# Zn2SiO4 (I-42d): choosing the biaxial strain in the (001) plane to reach a target band gap

Using HSE06@PBE in GPAW, we look for the biaxial strain in the (001) plane at which the band gap of Zn2SiO4 (I-42d) equals 4.74 eV to within 0.01 eV. We took the structures as relaxed with r2SCAN and did not relax them again. For this question the available settings are -1.5, -0.75, 0, +0.75 and +1.5 %. Intermediate values cannot be run.

Our starting point is 0 %, which gives 4.70 eV.

The value is below the target. With only one point we cannot tell the direction, so we try -0.75 % next and get 4.74 eV. That is close enough to the target of 4.74 eV, and the search stops after two runs.